**Selecting by transverse speed of sound among crystals that contain magnesium**

My question here is which of 12 crystals that contain magnesium reaches a transverse speed of sound of 2.47 km/s, with a tolerance of 0.10 km/s. I answered it by calculating candidates one after another with WC in GPAW 26.7.0.

The following table summarises the volume per atom of each candidate, taken from calculations carried out earlier.

\begin{tabular}{lr}
\hline
candidate & volume per atom (Å³) \\
\hline
LiMg (CsCl type) & 20.2 \\
MgTe (wurtzite) & 33.3 \\
MgSe (zinc blende) & 26.2 \\
MgS (zinc blende) & 22.6 \\
Mg2Ge (antifluorite) & 21.6 \\
MgTiO3 (cubic perovskite) & 11.0 \\
Mg2C (antifluorite) & 13.3 \\
Mg2SeS (P-4m2) & 24.3 \\
MgTe (zinc blende) & 33.4 \\
Mg2Pb (antifluorite) & 26.5 \\
Mg2Si (antifluorite) & 21.1 \\
Mg2Sn (antifluorite) & 25.5 \\
\hline
\end{tabular}

Among crystals that contain magnesium, a larger volume per atom has mostly gone together with a lower transverse speed of sound in earlier results, and I let this guide my choice.

A first calculation, for MgTiO3, gives 5.03 km/s. The result is above the target. Moving to a larger volume per atom, I took Mg2SeS, at 24.3 Å³, which gives 2.43 km/s. I stop here, since this crystal meets the target of 2.47 km/s.